The goal is to find which of 15 crystals that contain niobium has a mean nearest-neighbour distance of 2.75 Å, within 0.03 Å. The mean nearest-neighbour distance is calculated with WC in SIESTA 5.4.2, one candidate at a time.

The table below shows the known mean atomic mass of each candidate.

\begin{tabular}{lrr}
\hline
candidate & structure & mean atomic mass (u) \\
\hline
ZrNb2MoN4 & P2/m & 54 \\
ZrHf2NbO8 & Pmm2 & 56 \\
Li2TaNbO6 & C2 & 38 \\
TaNb3Ge4Bi2Sb2 & I4mm & 118 \\
NbMo3N4 & Pm-3m & 55 \\
KNbO3 & cubic perovskite & 36 \\
NbCo3 & Cu3Au type & 67 \\
Ba2NbFeO6 & P4/mmm & 52 \\
NbVO5 & Cm & 32 \\
NbSnPb2O6 & I4/m & 72 \\
Zr2TiNb2N5 & R-3m & 49 \\
ZrNb5N6 & Cmmm & 53 \\
TaNb3Zn2Ge4Sb2 & I4mm & 94 \\
Ti2NbVO8 & C222 & 31 \\
Nb2WMo & Pmm2 & 116 \\
\hline
\end{tabular}

The choice of candidate follows earlier results. For crystals that contain niobium, the mean atomic mass and the mean nearest-neighbour distance mostly rise together.

The first crystal to be calculated is ZrNb2MoN4. It gives 2.21 Å. This is too low. The next choice is TaNb3Zn2Ge4Sb2, which has a higher mean atomic mass of 94 u. Its result is 2.71 Å. The last result is below the target. So I looked for a higher mean atomic mass. Nb2WMo has a mean atomic mass of 116 u and gives 2.76 Å. The result lies within the tolerance. This crystal is the answer, found after three runs.